The biaxial strain in the (001) plane that brings the band gap of WO3 (P-42_1m) to 1.443 eV ± 0.040 eV is sought, using BLYP in SIESTA 5.4.2. Structural relaxation was done separately, with r2SCAN, before these runs. Runs are possible only at -1.2, 0, +1.2 and +2.4 %.

Starting at 0 % gives 1.087 eV.

The result falls short of the target. A second run at +1.2 %, to find the direction, gives 1.436 eV. With this result inside the tolerance, the search ends. It took two runs.